Finding the biaxial strain in its plane at which TaS2 (single layer) has the desired maximum zone-centre phonon frequency without LO shift

This search concerns TaS2 (single layer): which biaxial strain in its plane brings its maximum zone-centre phonon frequency without LO shift to 342.7 cm⁻¹, within 0.7 cm⁻¹? Each run is a calculation with SevenNet-0 in SevenNet. Calculations are possible at -1, 0, +1 and +2 % and at no other settings.

At +2 %, the first calculation yields 338.3 cm⁻¹.

The first value, obtained at the extreme setting, falls short of the target. Only one side is left open, and the next run, with 0 %, gives 347.9 cm⁻¹.

Drawing a straight line through the last two results places the target at about +1.1 %. The run is made at +1 %, the nearest setting, and gives 343.0 cm⁻¹.

The target is 342.7 cm⁻¹, and this result falls within the tolerance. The search ends after three runs.

A summary of the runs, in the sequence in which they were made, is given below.

```
strain (%)  max. phonon at Γ, no LO shift (cm⁻¹)
2                                          338.3
0                                          347.9
1                                          343.0
```